This memo sets out a search among 11 point defects in crystals that contain yttrium for a defect formation energy of 4.6 eV within 0.5 eV, calculating one candidate at a time with PBEsol in the unnamed code.

The outward shift of the neighbours of each candidate is known from earlier calculations and is listed below.

| candidate | crystal structure | defect | mean outward shift of neighbours (Å) |
|---|---|---|---|
| YNbO4 | C2/c | Y vacancy, cell of 23 atoms | 0.150 |
| YScAlGaN4 | Pm | N vacancy (next to 2 Ga, 1 Sc and 1 Y), cell of 31 atoms | -0.006 |
| Y2TaNbO8 | C2 | Y vacancy (site 2 of 2), cell of 23 atoms | 0.150 |
| YBi | rock salt | Bi vacancy, cell of 31 atoms | 0.014 |
| Y2Hf2O7 | C2/m | Hf vacancy, cell of 32 atoms | 0.318 |
| Y3Sc2InP6 | P3m1 | P-on-Y antisite (site 3 of 3), cell of 48 atoms | -0.181 |
| LaYNb2O8 | C2 | O vacancy (site 1 of 4), cell of 23 atoms | 0.028 |
| Y2Mn2O7 | Fd-3m | Y vacancy, cell of 43 atoms | -0.067 |
| Y2AlGaNi8 | Cmmm | Al-on-Y antisite, cell of 36 atoms | -0.058 |
| LaYO3 | R32 | O vacancy (site 1 of 2), cell of 39 atoms | 0.045 |
| La5YO9 | Cm | La vacancy (site 1 of 5), cell of 44 atoms | 0.292 |

For point defects in crystals that contain yttrium, previous results indicate that the defect formation energy is mostly higher where the outward shift of the neighbours is larger. The choice of the next candidate follows this trend.

The first candidate is the Y vacancy in Y2TaNbO8, with a defect formation energy of 14.9 eV.

Since the value is too high, the search moves to a smaller outward shift of the neighbours and takes the Y vacancy in Y2Mn2O7 (-0.067 Å), which yields 11.2 eV.

Being too high, this points towards a smaller outward shift of the neighbours. The candidate the P-on-Y antisite in Y3Sc2InP6, with an outward shift of the neighbours of -0.181 Å, gives 4.5 eV.

That identifies the crystal sought. The search is complete after three runs.